### Strain along [001] under uniaxial stress as a control on the density of BiSb3Te5Se (R3m)

To determine the strain along [001] under uniaxial stress that gives BiSb3Te5Se (R3m) a density of 6.57 g/cm³ (within 0.01 g/cm³), I performed calculations with PET-MAD-S 1.6+D3(BJ) in UPET 0.3.1. The available data are limited to the settings -1.5, -0.75, 0, +0.75 and +1.5 %.

At 0 %, the starting point, the result is 6.63 g/cm³.

The search has so far produced a value that is too high. As stretching a crystal usually lowers its density, the setting to try next is +1.5 %. Its result is 6.57 g/cm³. The result falls within the tolerance, and two runs were enough to reach it.